**Which of the crystals that contain aluminium has the required band gap**

Target: a band gap of 1.91 eV, within 0.06 eV, among 17 crystals that contain aluminium. Candidates were calculated one by one with PBE+D3(BJ) in GPAW. All structures were relaxed with r2SCAN before these calculations. Known values of the mean atomic mass for the candidates are as follows.

| candidate | structure | mean atomic mass (u) |
|---|---|---|
| Mg3Zn3Al4N8 | C2 | 27.17 |
| Al2AsP | Pm | 39.96 |
| AlGa2In2As5 | Cm | 77.07 |
| AlGaInSb2As | C222 | 88.33 |
| AlAgTe2 | I-42d | 97.51 |
| Al5GaSb6 | Cm | 77.93 |
| Al2GaBAs4 | Cm | 54.27 |
| Al3Sb2As | Imm2 | 66.56 |
| AlInSbAs | Pm | 84.62 |
| Al6SbAs2P3 | Pm | 43.87 |
| GaAlAs2 | Cm | 61.64 |
| AlGa2InSb4 | Pmm2 | 96.04 |
| Al2GaInSb2As2 | Pm | 78.98 |
| ZnAl6Hg | P4/mmm | 53.48 |
| GaAlSb2 | Cm | 85.06 |
| AlGa3AsP3 | Cm | 50.50 |
| AlGaAsP | Pmm2 | 50.65 |

Among earlier results for crystals that contain aluminium, those with a higher mean atomic mass mostly have a smaller band gap, which guides the choice here. Starting with AlGa3AsP3, we obtain 1.49 eV. Since the value falls short, we chose Al2AsP, with a lower mean atomic mass of 39.96 u, and obtained 1.36 eV. Al2AsP does not follow the rule of thumb: its result lies further from the target, so the mean atomic mass alone is not enough. We continued. Since the value falls short, we chose Mg3Zn3Al4N8, with a lower mean atomic mass of 27.17 u, and obtained 1.95 eV. So this is the one, and the search is complete after three runs.